We sought the biaxial strain in the (0001) plane at which the band gap of Mg2ZnO3 (P-3m1) reaches 3.13 eV, within 0.01 eV. The band gap was calculated with PBE in PySCF 2.15.1. We took the structures from earlier relaxations with PBEsol. Only -2.4, -1.6, -0.8 and 0 % are available as settings for the runs.

At 0 %, the result is 3.05 eV. An extreme setting was tried first. It gave a value that was too low, which left settings on one side only. The second run, with −1.6 %, gave 3.17 eV. A straight line through the last two runs reaches the target at about −1.07 %. The nearest available setting is −0.8 %, which gives 3.11 eV. No setting met the tolerance. The target of 3.13 eV lies between the results for −1.6 % and −0.8 %, which are neighbouring settings, but neither result is close enough. The closest is −0.8 %, with 3.11 eV. A straight line between the two results reaches the target at about −1.07 %.